Of 15 crystals that contain boron, which reaches an effective electron mass of 0.531 mₑ (tolerance 0.030 mₑ)? Each candidate is calculated in turn with PBE in GPAW 26.7.0. Known minimum direct gap per candidate, taken from previous calculations:

| candidate | structure | minimum direct gap (eV) |
|---|---|---|
| NaBS2 | R3m | 0.574 |
| B6PN5 | Cm | 2.084 |
| CaBHO3 | P2_1/c | 4.984 |
| Hg4B3SbO10 | Cm | 1.616 |
| BAs | zinc blende | 3.262 |
| AlB6Sb7 | R3 | 1.736 |
| Ca4B3SbO10 | Cm | 3.689 |
| AlGa2BAs4 | Pm | 0.605 |
| InBN2 | R3m | 0.809 |
| BP | zinc blende | 3.398 |
| InB2N3 | Cm | 2.505 |
| B3PN2 | Imm2 | 0.709 |
| AlB2N3 | I-4m2 | 3.564 |
| Sr2MgB2O6 | C2/m | 4.629 |
| CuBS2 | I-42d | 1.744 |

Among crystals that contain boron, those with a larger minimum direct gap have mostly had a larger effective electron mass in earlier results. The choice follows this trend.

1. First candidate: NaBS2, with an effective electron mass of 0.199 mₑ.
2. A larger minimum direct gap should raise the result. Candidate B6PN5 (2.084 eV) gives 0.453 mₑ.
3. A straight line through the last two results puts the target at a minimum direct gap of about 2.548 eV. Nearest among those left: InB2N3 (2.505 eV), giving 0.542 mₑ.

That matches the target within tolerance. The search ends with this crystal.